Of 8 nickel-doped crystals that contain palladium, the aim was to identify one with a change in volume per atom of -1.3 %, to within 0.1 %. The change in volume per atom was obtained with HSE06 in the unnamed code, candidate by candidate.

Values of the distance to the site's neighbours for all candidates came from earlier calculations and are shown below.

\begin{tabular}{lrrr}
\hline
candidate & crystal structure & defect & mean distance to neighbours (Å) \\
\hline
InPd3 & I4/mmm & Ni-doped, cell of 32 atoms & 2.790 \\
Pd2Si & P-62m & Ni-doped, cell of 27 atoms & 2.326 \\
PdSe2 & Pa-3 & Ni-doped, cell of 24 atoms & 2.474 \\
PdTe2 & CdI2 type & Ni-doped, cell of 27 atoms & 2.589 \\
MgPd2Pt5 & I4/mmm & Ni-doped, cell of 32 atoms & 2.750 \\
AlPd & CsCl type & Ni-doped, cell of 32 atoms & 2.563 \\
Cu4Pd & C2/m & Ni-doped, cell of 30 atoms & 2.560 \\
In7Pd3 & Im-3m & Ni-doped, cell of 40 atoms & 2.732 \\
\hline
\end{tabular}

Earlier results for nickel-doped crystals that contain palladium showed that those with a larger distance to the site's neighbours mostly had a larger change in volume per atom, and this guided the choice of candidates.

The first candidate was Ni-doped MgPd2Pt5, whose change in volume per atom came out as -0.8 %.

The value exceeded the target, and Ni-doped AlPd, whose distance to the site's neighbours of 2.563 Å was smaller, was calculated next. It gave -1.0 %.

The result was too high. A candidate with a smaller distance to the site's neighbours was therefore chosen, Ni-doped PdSe2 at 2.474 Å, and it gave -1.9 %.

The last two results, joined by a straight line, pointed to a distance to the site's neighbours of about 2.533 Å. The nearest remaining candidate, Ni-doped Cu4Pd with 2.560 Å, gave -1.3 %.

This crystal therefore matched the target of -1.3 %, and the search was complete after four runs.